Biaxial strain in the (010) plane and the density of WMo3S8 (Imm2)

For WMo3S8 (Imm2), the biaxial strain in the (010) plane is sought at which the density equals 5.78 g/cm³, with a tolerance of 0.01 g/cm³. The values are obtained from calculations with PBE+D3(BJ) in VASP. For this purpose, computations are limited to the values 0, +0.5, +1 and +1.5 %.

An initial calculation at +1.5 % yields 5.68 g/cm³.

The result so far is too low. The relation that stretching a crystal usually lowers its density determines the side on which the search continues, and the calculation at +1 % yields 5.73 g/cm³.

A straight line fitted to the last two values meets the target at approximately +0.50 %. The run at +0.5 %, the setting closest to this estimate, returns 5.78 g/cm³.

With this result the target of 5.78 g/cm³ is met within the tolerance, and the search is complete.